Calculations with PET-OMAD-S in UPET are used to find the shear strain between [010] and [100] at which Li2TaO2 (P-3m1) has a mean nearest-neighbour distance of 1.8895 Å, to within 0.0005 Å. No settings other than 0, +1.5, +3 and +4.5 % were considered in the runs.

At 0 %, the first run yields 1.9007 Å. The first run was made at the extreme setting and gave a value that is too high, so only settings on one side remain. The next run, at +1.5 %, gives 1.8973 Å. A linear estimate from the last two runs places the target at about +4.9 %, so the nearest available setting, +4.5 %, is used. It gives 1.8898 Å. The target of 1.8895 Å is met within the tolerance, and the search is stopped.